The goal here is to find, among 12 crystals of space group Pm that contain carbon, a crystal with a bulk modulus of 295.5 GPa, within 9.0 GPa. Each candidate is calculated separately with PET-OMat-S in UPET. We start from the volume per atom of each candidate, which earlier calculations have already provided:

| candidate | volume per atom (Å³) |
|---|---|
| Al3Ga5C6 | 12.25 |
| Ta4Nb2CN5 | 11.70 |
| TiTa2Nb3C6 | 11.17 |
| TaNb2W5C6 | 11.81 |
| HfTa2W3C6 | 11.05 |
| TiNb5CrWC4 | 13.36 |
| Ta4W2CN5 | 11.40 |
| Ta2WCN2 | 11.47 |
| GeSn3C2 | 20.32 |
| ZrHf2CN2 | 12.13 |
| ZrSi3Ge2C2 | 15.36 |
| ScNi6TeC2S | 14.00 |

We can narrow the search with a trend seen in earlier results for crystals of space group Pm that contain carbon: those with a larger volume per atom mostly have a lower bulk modulus.

First, we calculate Al3Ga5C6. The result is 140.9 GPa. Too low. The next choice is HfTa2W3C6, with a smaller volume per atom of 11.05 Å³, and it yields 313.1 GPa. Drawing a straight line through the previous two points, the target should be near a volume per atom of 11.17 Å³. The nearest remaining candidate is TiTa2Nb3C6, at 11.17 Å³, which gives 291.6 GPa. Since this is close enough to 295.5 GPa, we have found the crystal and stop here after three runs.